## Which biaxial strain in the (010) plane gives TiTa2C3 (Immm) the wanted density

The goal is the biaxial strain in the (010) plane that brings the density of TiTa2C3 (Immm) to 11.407 g/cm³, with a tolerance of 0.010 g/cm³. The runs use SevenNet-0 in SevenNet. We can run calculations only at -1.5, -1, -0.5 and 0 %.

A first run at 0 % returns 11.319 g/cm³. The value so far is too low. Since stretching a crystal usually lowers its density, the search moves to −1 %, which gives 11.485 g/cm³.

A linear estimate from the last two runs puts the target near −0.53 %. We run at −0.5 %, the closest available setting, and obtain 11.402 g/cm³. That is within the tolerance, which ends the search after three runs.